**Setting the strain normal to the plane of C (P6_3/mmc) by adjusting the biaxial strain in the (0001) plane**

This page records a search for the biaxial strain in the (0001) plane at which the strain normal to the plane of C (P6_3/mmc) comes to 0.190 %, with a tolerance of 0.020 %. All runs use rev-vdW-DF2 in Quantum ESPRESSO. We can run calculations at -1, -0.5, +0.5 and +1 % and at no other settings.

Starting at +0.5 %, the result is 0.101 %. The value is too low, but one run alone does not tell us which way to move. A second run at +1 % gives 0.198 %. This meets the target of 0.190 % within the tolerance, so no further runs are needed. An interpolation between the runs puts exactly 0.190 % at roughly +0.959 %.